This entry follows a search through 9 cadmium-doped crystals for a substitution energy of 1.486 eV, within 0.070 eV. Each candidate is calculated in turn with LDA, using VASP 6.6.1. From earlier calculations, the candidates have the following values of distance to the site's neighbours:

| candidate | crystal structure | defect | mean distance to neighbours (Å) |
|---|---|---|---|
| Al5GaPN5 | P3m1 | Cd-doped, cell of 36 atoms | 2.1942 |
| AlN | wurtzite | Cd-doped, cell of 36 atoms | 2.1460 |
| Al2GaP3 | P3m1 | Cd-doped, cell of 24 atoms | 2.4836 |
| Ag3Bi | Cu3Au type | Cd-doped, cell of 32 atoms | 2.9063 |
| TiTaAl6 | Cmmm | Cd-doped, +1.5% biaxial strain in the (001) plane, cell of 32 atoms | 2.8528 |
| AlRh3 | P6_3/mmc | Cd-doped, cell of 24 atoms | 2.7116 |
| LiZrSiP | P4/nmm | Cd-doped, cell of 32 atoms | 2.5630 |
| AlCu6Ir | R-3m | Cd-doped, cell of 32 atoms | 2.5520 |
| Al4AsP3 | Amm2 | Cd-doped, −1.2% biaxial strain in the (001) plane, cell of 32 atoms | 2.5073 |

Since earlier results for cadmium-doped crystals show a larger distance to the site's neighbours mostly going with a lower substitution energy, the search follows that pattern when choosing candidates. The first candidate is Cd-doped AlCu6Ir, with a substitution energy of 1.063 eV. That is too low, so next comes a crystal with a smaller distance to the site's neighbours: Cd-doped Al2GaP3, at 2.4836 Å. It gives 1.555 eV. That fits, so the search stops with this crystal.